At which share of O replaced by Br does the lattice parameter a of TiO2 (rutile) come to 4.596 Å, within 0.020 Å? This is determined with r2SCAN in the unnamed plane-wave code. The accessible settings are limited to 0, 3.12, 6.25 and 12.5 %.

A first run at 6.25 % gives 4.835 Å. The result is above the target. To find the direction, a second run is made at 3.12 %, which gives 4.676 Å.

Right direction, but not far enough. The next run, at 0 %, gives 4.597 Å. This is within tolerance of the target, and the search ends.